We want the pressure at which the lattice parameter c of ZrTi4N5 (Immm) comes to 15.2166 Å, give or take 0.0060 Å, and we are finding it with PET-MAD-S 1.6 in UPET 0.3.1. Runs are only possible at 0, 1.5, 3 and 6 GPa.

First up is the run at 0 GPa, which gives 15.2795 Å.

So far the result is too high. Since pressure usually shortens the lattice parameters, we moved to 1.5 GPa next, and that gave 15.2480 Å.

Drawing a straight line through the last two results puts the target near 3.0 GPa. We ran the closest available setting, 3 GPa, and got 15.2173 Å.

That is within the tolerance, so the search ends here after three runs.